For InSe (R3m), the share of In replaced by Ga is sought at which the lattice parameter c equals 8.524 Å, with a tolerance of 0.020 Å. The values are obtained from calculations with PBE+D3(BJ) in VASP. Calculations can be performed only at the following settings: 0, 25, 50, 75 and 100 %.

An initial calculation at 50 % yields 8.441 Å.

The result lies below the target. Since one run alone does not show which way to go, a further calculation follows at 0 %. It yields 8.619 Å.

A straight line through the last two runs reaches the target at about 27 %. The nearest available setting is 25 %, which gives 8.519 Å.

With this result the target of 8.524 Å is met within the tolerance, and the search is complete.